Adjusting pressure to reach a chosen lattice parameter c in TaNbO4 (Cmmm)

This workflow looks for the pressure that brings the lattice parameter c of TaNbO4 (Cmmm) to 2.874 Å, allowing a deviation of 0.002 Å, and answers the question with PBEsol calculations in VASP. Runs are possible only at the following settings: 0, 3, 6 and 9 GPa.

The search begins at 3 GPa, where the calculation gives 2.862 Å. The latest result is too low. The next setting is taken from the side indicated by the fact that pressure usually shortens the lattice parameters, so the search proceeds to 0 GPa, where the value is 2.874 Å. The value is close enough to the target, and the workflow ends the search at this point.